At what biaxial strain in the (001) plane does BaPd2BiSb (Pmm2) have a density of 8.873 g/cm³, within 0.020 g/cm³? PBE runs in the unnamed plane-wave code are used to find out. The available settings are -2.4, -1.2, 0, +1.2 and +2.4 %, and nothing in between can be run.

Run one: 0 %, giving 8.681 g/cm³.

The value so far is too low. Since stretching a crystal usually lowers its density, the next setting is -1.2 %. It gives 8.771 g/cm³.

A straight line through the last two runs reaches the target near -2.6 %. The nearest available setting is -2.4 %, which gives 8.863 g/cm³.

Here the search ends, since the result is within the tolerance.